**Screening crystals of space group Pm that contain selenium by minimum direct gap**

There are 11 crystals of space group Pm that contain selenium to choose from. We want one whose minimum direct gap is 0.35 eV, within 0.06 eV, and we calculate one candidate at a time with PBEsol in GPAW 26.7.0. Before we begin, it helps to see what is known. Earlier calculations give the following volumes per atom for the candidates.

| candidate | volume per atom (Å³) |
|---|---|
| Zn3CdSe4 | 23.7 |
| Cd4TeSeS2 | 27.6 |
| Al2In2SeS3 | 22.1 |
| Zr3HfSe8 | 22.5 |
| Zn2Pb2TeSe3 | 27.9 |
| Pb2SeSO6 | 15.0 |
| Zn4SeS3 | 20.0 |
| Sn4TeSeS2 | 26.3 |
| ZnCd3Te2Se2 | 29.3 |
| Mg2Zn2TeSe3 | 25.7 |
| CuSbSe2O8 | 14.4 |

In earlier results for crystals of space group Pm that contain selenium, crystals with a larger volume per atom mostly show a smaller minimum direct gap. The choice of candidate follows this trend.

The search opens with Pb2SeSO6, whose minimum direct gap turns out to be 2.85 eV. That is too high, so next we pick a crystal with a larger volume per atom: ZnCd3Te2Se2, at 29.3 Å³. It gives 0.38 eV. This crystal meets the target of 0.35 eV. The search took two runs.